At which pressure does the volume per atom of Si3C (R3m) come to 12.9 Å³, within 0.1 Å³? I answered this with PET-OMat-S calculations in UPET. The settings are limited to 0, 5, 10, 15 and 20 GPa, so any run has to use one of them.

The search began at 0 GPa, with a result of 14.9 Å³.

The current value is too high. Pressure lowers the volume per atom, so I chose 10 GPa as the next setting. It gave 13.5 Å³.

Drawing a straight line through the last two results, I expected the target near 14.3 GPa. The closest setting I could use was 15 GPa, which gave 12.8 Å³.

Since this lies within the tolerance, no further runs were needed. The search took three runs in total.